10 single layers that contain selenium are candidates. Goal: maximum atomic spin moment 1.91 μB within 0.10 μB. The maximum atomic spin moment of each is computed in turn with LDA in GPAW. Earlier calculations give the following values of mean nearest-neighbour distance for the candidates.

| candidate | mean nearest-neighbour distance (Å) |
|---|---|
| FeBi2Se4 | 2.71 |
| MnSnP2Se5S | 2.27 |
| MnSnP2Se6 | 2.32 |
| HfVSeS3 | 2.39 |
| MnSnP2Se4S2 | 2.24 |
| NbVSe4 | 2.48 |
| VTeSe | 2.51 |
| Zr2VSe6 | 2.53 |
| MnSnP2SeS5 | 2.18 |
| MnGe2Se4 | 2.49 |

Among single layers that contain selenium, a larger mean nearest-neighbour distance mostly goes with a smaller maximum atomic spin moment, according to earlier results. The search uses this. First candidate: MnSnP2Se4S2. Its maximum atomic spin moment is 3.92 μB. Above target. NbVSe4, whose mean nearest-neighbour distance is larger at 2.48 Å, gives 0.19 μB. By a linear estimate from the last two results, the target lies at about 2.37 Å in mean nearest-neighbour distance. Next is HfVSeS3 (2.39 Å): 0.33 μB. Below target. MnSnP2Se5S, whose mean nearest-neighbour distance is smaller at 2.27 Å, gives 3.91 μB. From a straight line through the last two points, the target corresponds to a mean nearest-neighbour distance of about 2.34 Å. MnSnP2Se6, at 2.32 Å, comes nearest among those left and yields 3.90 μB. No remaining candidate has a mean nearest-neighbour distance between 2.32 Å and 2.39 Å, the range implied by the results so far and by the search rule. The search therefore ends without a match. Closest value: 0.33 μB, for HfVSeS3.